We want to find, among 14 sheets that contain selenium, one with an electron affinity of 4.68 eV, give or take 0.06 eV. I calculate the electron affinity with PBEsol+D3(BJ) in GPAW 26.7.0 for one candidate after the other. Before these calculations, the structures had been relaxed with r2SCAN+D3(BJ).

Here is the band gap of each candidate, as known from earlier calculations:

```
candidate,form,band gap (eV)
Sn3Se2S4,2 layers,0.9
BiSb3Se6,single layer,0.6
As2Se3,2 layers,0.6
Bi2Se3,3 layers,0.5
Ga3InSe4,2 layers,1.3
AlSe,4 layers,1.2
Sn2Se3S,2 layers,0.7
SnSe2,single layer,0.8
GaSe,3 layers,1.3
GaIn5Se4S2,single layer,1.5
GeAsSe,3 layers,1.7
Sb2Te2Se,2 layers,0.4
InSe,2 layers,1.0
In2SeS,2 layers,1.2
```

What helps here is that, for sheets that contain selenium, earlier results show a larger band gap mostly going with a smaller electron affinity. I picked candidates on that basis.

I started with Sn3Se2S4, which gave 5.28 eV.

The value is too high, so the next choice was Ga3InSe4, whose band gap is larger at 1.3 eV. It came out at 4.10 eV.

The result lies below the target. The next candidate was InSe, with a smaller band gap of 1.0 eV, and it gave 4.64 eV.

Since that is close enough to 4.68 eV, this crystal is the one the search was meant to find, and the search ends after three runs.